The biaxial strain in the (001) plane at which Zn3Ga3Pt4 (P2/m) reaches the volume per atom I was after

For Zn3Ga3Pt4 (P2/m), I searched for the biaxial strain in the (001) plane that sets its volume per atom to 16.205 Å³, within 0.020 Å³, using PET-OMAD-S in UPET 0.3.1. I could only run the calculations at 0, +0.8, +1.6 and +2.4 %, so the answer has to come from those settings.

At 0 %, the result is 15.989 Å³. So far the value was too low. It is well established that stretching a crystal usually gives it more volume, so the next setting to try was +1.6 %, and it gave 16.213 Å³. This is within the tolerance, so the search is over. An interpolation between the runs suggests that exactly 16.205 Å³ is reached near +1.543 %.